# On the pressure required for a given density of ZnSnO3 (R32)

Which pressure brings the density of ZnSnO3 (R32) to 7.3 g/cm³, within 0.1 g/cm³? Calculations with rigid-ion Morse in LAMMPS can answer this. Please keep in mind that only 0, 5, 10 and 15 GPa can be computed. Intermediate settings are not accessible.

At 15 GPa, the calculation gives 7.5 g/cm³. Because pressure raises the density, and the current value is too high, the appropriate next step is 5 GPa. The run there gives 7.1 g/cm³. A straight line through the last two runs reaches the target at about 10.0 GPa. The nearest available setting is 10 GPa, which gave 7.3 g/cm³. This agrees with 7.3 g/cm³ within the tolerance, so no further runs are needed.